## Selecting among crystals of space group P6_3/mmc a crystal with a prescribed formation energy

Among 8 crystals of space group P6_3/mmc, one is sought whose formation energy equals -0.29 eV/atom within 0.03 eV/atom. The candidates are calculated one after the other with LDA in Quantum ESPRESSO. For each candidate, the mean nearest-neighbour distance has already been calculated. The values are as follows.

| candidate | mean nearest-neighbour distance (Å) |
|---|---|
| Li2CuSb | 2.5818 |
| CsNa2 | 3.8730 |
| LiAgO | 2.0670 |
| CuSe | 2.3151 |
| Li2CuP | 2.3847 |
| InCuO2 | 1.8893 |
| Li2CuAs | 2.4518 |
| K3P | 3.1876 |

The choice is guided by earlier results for crystals of space group P6_3/mmc: where the mean nearest-neighbour distance is larger, the formation energy is mostly higher as well. For LiAgO, the first candidate, the calculation gives -0.91 eV/atom. Since the value is too low, a candidate with a larger mean nearest-neighbour distance is chosen, namely K3P (3.1876 Å). The calculation gives -0.29 eV/atom. This lies within the tolerance, and the crystal is accordingly the one sought.